Which of these 10 films with (010) faces has an electron affinity of 3.7 eV, to within 0.1 eV? We find out by calculating candidates one after another with PW91 in Quantum ESPRESSO. Structural relaxation was done separately and earlier, with PBEsol. From earlier calculations, the candidates have the following values of band gap:

```json
[
  {"candidate": "AlBN2(010)", "crystal structure": "Pmc2_1", "film": "15.0 Å", "band gap (eV)": 2.05},
  {"candidate": "Zr3Si3Br2N6F4(010)", "crystal structure": "–", "film": "7 Å, Br at the surface", "band gap (eV)": 2.80},
  {"candidate": "HfSnO4(010)", "crystal structure": "–", "film": "7 Å, O at the surface", "band gap (eV)": 2.33},
  {"candidate": "RbHfAgTe3(010)", "crystal structure": "P2_1/m", "film": "12.5 Å", "band gap (eV)": 0.99},
  {"candidate": "Zr3Si3H2N6F4(010)", "crystal structure": "–", "film": "7 Å, H at the surface", "band gap (eV)": 2.50},
  {"candidate": "Zr3Si3N6Cl2F4(010)", "crystal structure": "–", "film": "7 Å, Cl at the surface", "band gap (eV)": 2.78},
  {"candidate": "Hf3Sn3Se4O8(010)", "crystal structure": "–", "film": "7 Å, Se at the surface", "band gap (eV)": 0.57},
  {"candidate": "RbC2N3(010)", "crystal structure": "Pbcm", "film": "9.8 Å", "band gap (eV)": 4.47},
  {"candidate": "ZrSiN2F2(010)", "crystal structure": "–", "film": "7 Å, F at the surface", "band gap (eV)": 2.75},
  {"candidate": "Ta2O5(010)", "crystal structure": "Cmmm", "film": "6.5 Å", "band gap (eV)": 2.00}
]
```

Among films with (010) faces, those with a larger band gap mostly have a smaller electron affinity, judging by earlier results. That shapes which candidate we try.

Our first run is on Zr3Si3Br2N6F4(010), which gives 3.0 eV. Too low. Next is AlBN2(010), whose band gap is smaller at 2.05 eV, and it gives 3.2 eV. Since the value is too low, we try Ta2O5(010), which has a smaller band gap of 2.00 eV. Result: 3.7 eV. This crystal fits the requirement, which wraps up the search after three runs.